One at a time, 9 crystals of space group I4mm are examined with revPBE in SIESTA 5.4.2 to find a crystal whose formation energy comes to −1.17 eV/atom, within 0.05 eV/atom.

The table below lists the candidates together with their volume per atom, as obtained in earlier calculations.

```
candidate	volume per atom (Å³)
YScInN3	13.507
NbMoO5	18.807
HfMoO5	19.762
ZrWO5	20.164
WSnO5	19.674
HfWO5	19.876
LaNiPtSi2	17.902
YScGaN3	12.697
YScAlN3	12.197
```

Earlier results for crystals of space group I4mm show that those with a larger volume per atom mostly have a lower formation energy, and this guides the choice among the candidates.

Beginning with ZrWO5, the formation energy is found to be −2.47 eV/atom. The result falls short of the target, and the search turns to a smaller volume per atom. The choice is YScInN3, at 13.507 Å³, which yields −1.12 eV/atom. With this value close to −1.17 eV/atom, the search has found its crystal after two runs.